**Finding the strain along [110] under uniaxial stress at which NbAlPb2O6 (P4/mmm) has the wanted band gap**

The question for NbAlPb2O6 (P4/mmm) is at which strain along [110] under uniaxial stress its band gap reaches 0.873 eV, within 0.005 eV. We answer it with WC calculations in ABINIT. We did not relax the structures with the same method. They had been relaxed with PBE before these calculations. Only the settings 0, +1, +2 and +3 % are available for runs.

At 0 %, the starting point, the result is 0.931 eV.

The first run already used the setting at the end of the range, and its value came out too high. Only settings on one side remain, so the next run used +2 %, which gave 0.873 eV. This result is inside the tolerance, so the search is complete.